### Target lattice parameter c of MgTe (wurtzite) reached through the share of Te replaced by S

The aim is a lattice parameter c of 6.810 Å for MgTe (wurtzite), within 0.040 Å. The share of Te replaced by S required is searched for with PET-OMAD-S in UPET 0.3.1. No settings other than 0, 25, 50, 75 and 100 % were considered in the runs.

The first calculation, at 100 %, results in 6.421 Å. A value that is too low was obtained in the first run, which used the extreme setting. Only one side is therefore left, and 50 % is run next, giving 6.907 Å.

The results at 50 % and 100 % enclose the target. A run at 75 %, between these settings, gives 6.686 Å. No available setting gives a value within the tolerance. The target of 6.810 Å lies between the results for 50 % and 75 %, which are neighbours. Of these, 50 % is closer, at 6.907 Å, and a linear estimate places the target at about 61 %.